For InCuSn (I4mm), the pressure yielding a volume per atom of 20.569 Å³ to within 0.070 Å³ is sought. r2SCAN calculations with VASP are used for this purpose. The search was confined to the discrete settings 0, 1, 2 and 3 GPa.

The first run, at 2 GPa, gives 20.098 Å³. Because pressure lowers the volume per atom and the current value was too low, 1 GPa was chosen for the next run, giving 20.412 Å³.

The direction is confirmed but the distance is too short, so the next run is placed at 0 GPa. It results in 20.757 Å³. No setting meets the tolerance. The neighbouring settings 0 GPa and 1 GPa give results either side of the target of 20.569 Å³, but neither lies close enough. The nearer is 1 GPa, with 20.412 Å³, and a straight line between the two results reaches 20.569 Å³ at about 0.5 GPa.